Screening films with (0001) faces by ionisation energy

The aim is to find, among 14 films with (0001) faces, one with an ionisation energy of 4.2 eV, within 0.2 eV. Candidates are calculated one by one with PBEsol in GPAW.

Each candidate's band gap is already known from earlier calculations, as listed below.

| candidate | crystal structure | film | band gap (eV) |
|---|---|---|---|
| Lu2O3(0001) | P-3m1 | 11.4 Å | 3.5 |
| In2S3(0001) | R-3c | 11.7 Å | 0.8 |
| Sc2O3(0001) | P-3m1 | 11.1 Å | 3.9 |
| Ge4H(0001) | – | 13 Å, H-capped, H at the surface | 0.2 |
| Ge3N4(0001) | – | 8 Å, N at the surface | 0.8 |
| LuF3(0001) | P-3c1 | 3.4 Å | 6.1 |
| MgSnO3(0001) | R-3 | 9.4 Å | 3.1 |
| Ge15As2N18(0001) | – | 8 Å, As at the surface | 0.9 |
| CO2(0001) | P3_121 | 4.6 Å | 5.5 |
| Si3N4(0001) | – | 7 Å, N at the surface | 1.9 |
| Na3Bi(0001) | P6_3/mmc | 4.8 Å | 0.2 |
| Ti3Zn2O8(0001) | R-3m | 14.1 Å | 2.2 |
| Si4Cl(0001) | – | 13 Å, H-capped, Cl at the surface | 0.5 |
| Bi2O3(0001) | R-3c | 4.6 Å | 1.8 |

The choice is guided by earlier results for films with (0001) faces: where the band gap is larger, the ionisation energy is mostly higher as well.

For Si4Cl(0001), the first candidate, the ionisation energy comes out as 5.5 eV. That is too high, so the next candidate has a smaller band gap: Ge4H(0001), at 0.2 eV. It gives 4.3 eV. This crystal meets the target of 4.2 eV, and the search ends after two runs.